Which of the crystals of space group I4_1/amd has the wanted density

The task is to pick from 11 crystals of space group I4_1/amd the one whose density is 16.04 g/cm³, to within 0.20 g/cm³. Each candidate in turn is calculated with LDA, using the unnamed plane-wave code.

The mean atomic mass is already known for each candidate.

| candidate | mean atomic mass (u) |
|---|---|
| TiO2 | 26.6 |
| MoB | 53.4 |
| WB | 97.3 |
| TiNbN2 | 42.2 |
| CeO2 | 57.4 |
| HfSiO4 | 45.1 |
| Cu3O4 | 36.4 |
| LaAsO4 | 46.3 |
| ZrSiO4 | 30.6 |
| BaO2 | 56.4 |
| ZrO2 | 41.1 |

In crystals of space group I4_1/amd, a higher mean atomic mass tends to come with a higher density. Earlier results show this, and it steers the next pick.

We start with LaAsO4, which gives 5.34 g/cm³. The result falls short of the target, so a higher mean atomic mass is needed. WB has 97.3 u and gives 16.03 g/cm³. That matches the target of 16.04 g/cm³. The search ends here.